Calculations with LDA in GPAW are used to determine the pressure at which Re2WSnTe8 (Pm) has a density of states near the Fermi level of 0.553 states/eV per atom, within 0.005 states/eV per atom. The calculations start from structures previously relaxed with PBE+D3(BJ). Calculations are available only at 0, 2, 4, 6 and 8 GPa, so the question can be answered only for these settings.

Starting at 0 GPa, the calculation returns 0.624 states/eV per atom.

Because the opening run at the extreme end of the range already produced a value above the target, the search could move in one direction only. At 4 GPa the result was 0.556 states/eV per atom.

That value is acceptable, and the search is complete.